Let's find, for Pd (fcc), the pressure at which the density is 12.27 g/cm³, allowing 0.02 g/cm³ either way. The calculations are done with PBEsol in the unnamed code. Before guessing, remember that the setting can only be 0, 2, 4, 6 and 8 GPa, because those are the runs we are able to do.

Starting with 8 GPa, the result is 12.59 g/cm³. So far the result is too high. We know that pressure raises the density. That points us to 4 GPa, which comes out at 12.38 g/cm³. Put a straight line through the last two results and it crosses the target around 1.9 GPa. The closest setting on offer is 2 GPa, which gives 12.26 g/cm³. Close enough to 12.27 g/cm³, and the search ends after three runs.